It was to be found at which strain along [1-100] under uniaxial stress the band gap of SrCd2As2 (P-3m1) comes to 1.104 eV, within 0.010 eV. For this, calculations were run with r2SCANh in VASP. All structures used here had first been relaxed with PBEsol. Runs can only be carried out at the following settings: 0, +1, +2 and +3 %.

The search was started at 0 %, where 1.243 eV was obtained. Since the first run already used an extreme setting and its value came out too high, the search could only continue in one direction. The next run was made at +1 %, which gave 1.196 eV. From a straight line through the last two runs, the target is expected at about +3.0 %. The closest available setting is +3 %, and it gave 1.081 eV. The results at +1 % and +3 % lie on either side of the target. A run at +2 %, in between, gave 1.142 eV. No setting was found that meets the tolerance. The target of 1.104 eV lies between the results for the neighbouring settings +2 % and +3 %, but neither is close enough. The closest is +3 %, with 1.081 eV. A straight line between the two results reaches the target at about +2.6 %.